# Finding a crystal of the desired density of states near the Fermi level among crystals of space group R-3m that contain tellurium

We looked for a crystal with a density of states near the Fermi level of 0.519 states/eV per atom, within 0.020 states/eV per atom, among 12 crystals of space group R-3m that contain tellurium. Each candidate was calculated in turn with PBEsol in GPAW. Values of the volume per atom, known for each candidate from earlier work, are given in the table below.

| candidate | volume per atom (Å³) |
|---|---|
| HgPbTe2 | 29.93 |
| NiSnTe2 | 23.07 |
| CoNiTe2 | 17.41 |
| CuAuTe2 | 21.42 |
| Zn2TeSe | 20.38 |
| ZnCrTe2 | 22.19 |
| MnNiTe2 | 19.68 |
| AgInTe2 | 25.88 |
| ZnPbTe2 | 27.44 |
| AgBiTe2 | 28.04 |
| Pd3Bi2Te2 | 22.19 |
| CdPbTe2 | 29.84 |

Previous results had indicated that, among crystals of space group R-3m that contain tellurium, a larger volume per atom usually meant a lower density of states near the Fermi level, and candidates were chosen with this in view.

For ZnPbTe2, the first candidate, the density of states near the Fermi level was 0.213 states/eV per atom.

The result fell short of the target, and a candidate with a smaller volume per atom was chosen, CuAuTe2 at 21.42 Å³. This gave 0.483 states/eV per atom.

A linear estimate from the last two results placed the target near a volume per atom of 20.62 Å³. The closest remaining candidate was Zn2TeSe, with 20.38 Å³, which gave 0.312 states/eV per atom.

Against expectation, the result for Zn2TeSe lay further from the target, showing that the volume per atom was not all that counted. Further candidates followed. Since the result was too low, the search moved to CoNiTe2, a crystal with a smaller volume per atom of 17.41 Å³. Its value was 0.872 states/eV per atom.

A straight line through the two most recent results met the target at a volume per atom of about 19.28 Å³. Since MnNiTe2 came nearest with 19.68 Å³, it was taken next and gave 0.511 states/eV per atom.

This crystal was therefore the one sought, and the search ended after five runs.